## Search over biaxial strain in the (010) plane for the target strain normal to the plane of InPd2Sb (Pmma)

This entry tracks a search for the biaxial strain in the (010) plane that brings the strain normal to the plane of InPd2Sb (Pmma) to 2.2 %, within 0.3 %, using CHGNet 0.3.0 calculations in the chgnet package. Bear in mind that we can only look at -2, -1, +1 and +2 %, since those are the settings for which runs can be done here.

The first run, at +2 %, gives -3.2 %. The value so far is too low. Since a crystal that is stretched in a plane usually gets thinner across it, the next setting to try is +1 %, which gives -1.5 %.

From the last two runs, a linear estimate places the target at about -1.2 %. At -1 %, the closest available setting, the result is 2.1 %. That meets the target within the tolerance, which ends the search after three runs.